You wanted to know at which biaxial strain in the (111) plane BaSnO3 (cubic perovskite) has a minimum optical phonon frequency of 117 cm⁻¹, to within 1 cm⁻¹. I ran PET-MAD-S 1.6 in UPET 0.3.1 at several settings to find out. Runs are possible at -3, -2, -1 and 0 % and at no setting in between.

First I tried 0 % and got 130 cm⁻¹. After the first result came back too high at an end of the range, the search could only go one way. −2 % was next in line and returned 121 cm⁻¹. Going by a straight line through the last two points, about −2.9 % should hit the target. The nearest setting, −3 %, gave 117 cm⁻¹. This lands close enough to the target of 117 cm⁻¹, and the search ended after three runs.